Which of these 9 crystals that contain selenium has an effective hole mass of 0.318 mₑ, within 0.020 mₑ? We find out by running PBEsol in FLEUR on one candidate at a time. The structures we start from come out of an earlier relaxation with PBE, not with the method used here.

We know the band gap of every candidate from earlier calculations. The table shows them.

```json
[
  {"candidate": "SrSnSe2", "structure": "Fd-3m", "band gap (eV)": 1.4},
  {"candidate": "Pb4Te2SeS", "structure": "Pmm2", "band gap (eV)": 0.4},
  {"candidate": "NaLuSeS", "structure": "I4_1md", "band gap (eV)": 1.9},
  {"candidate": "MgZnSe2", "structure": "Cmmm", "band gap (eV)": 1.7},
  {"candidate": "Sc2GeSe4", "structure": "I-4m2", "band gap (eV)": 0.5},
  {"candidate": "Zn2CdSe3", "structure": "P3m1", "band gap (eV)": 0.6},
  {"candidate": "NaBiTeSe", "structure": "P3m1", "band gap (eV)": 1.2},
  {"candidate": "ZnSe", "structure": "wurtzite", "band gap (eV)": 1.1},
  {"candidate": "ZnCdTeSe", "structure": "P3m1", "band gap (eV)": 0.5}
]
```

Among crystals that contain selenium, a larger band gap mostly goes with a larger effective hole mass, judging by earlier results. That guides our choice here.

We start with Zn2CdSe3, and its effective hole mass comes out at 0.181 mₑ. The result is below the target, so we go for a larger band gap. With ZnSe, at 1.1 eV, we get 0.242 mₑ. The linear estimate from our last two results points to a band gap of about 1.7 eV. We take MgZnSe2, nearest at 1.7 eV, and get 0.596 mₑ. A straight line through the last two results puts the target at a band gap of about 1.2 eV. Of the crystals left, NaBiTeSe comes nearest, at 1.2 eV, and gives 0.312 mₑ. We hit the target with NaBiTeSe, at 0.312 mₑ, after four runs.